Calculations with VASP at the PBEsol level are employed to determine the biaxial strain in the (001) plane at which the in-plane stress of Fe3Ni8Pt (Pmmm) equals 4.3 GPa within 0.9 GPa. In practice this question can only be addressed at -3, -1.5, +1.5 and +3 %, since these are the only settings at which runs are possible.

The first run, at +3 %, gives 6.7 GPa.

The result so far was too high, and since more stretching needs more tensile stress, the next run used +1.5 %, which gave 3.8 GPa.

The result is therefore close enough to the target, and the search concluded after two runs.

An interpolation between the runs places the exact value of 4.3 GPa at about +1.76 %.